The question here concerns TiAlCo2 (P4/mmm): for what strain along [001] under uniaxial stress is its Fermi velocity equal to 3.17 ×10⁵ m/s, within 0.02 ×10⁵ m/s? I address it with PBEsol, as implemented in VASP. The available data are limited to the settings -2.4, -1.6, -0.8 and 0 %.

The run at 0 %, with which I began, gives 2.82 ×10⁵ m/s. I began at one end of the range of settings, and the result there was too low. All remaining candidates lie on the opposite side, so the second run uses -0.8 %. It gives 2.94 ×10⁵ m/s. A linear estimate from the last two results places the target near -2.33 %. I therefore ran at -2.4 %, the closest setting available, which gives 3.18 ×10⁵ m/s. With this result inside the tolerance, no further runs are needed. The search took three runs.